Finding the pressure that gives SnPb2Se3 (Pmmm) a desired lattice parameter a

The question addressed here is at which pressure the lattice parameter a of SnPb2Se3 (Pmmm) reaches 3.6694 Å, within 0.0040 Å, and it is answered by PBEsol calculations in VASP. Calculations are available only at 0, 1.5, 3 and 4.5 GPa, so the answer can be given only in terms of these settings.

A first calculation at 1.5 GPa gives a value of 3.6410 Å. It is established that pressure usually shortens the lattice parameters. As the value found up to this point is too low, the search continued at 0 GPa, where the calculation gave 3.6720 Å. With this value inside the tolerance, the search is complete, having taken two runs in total.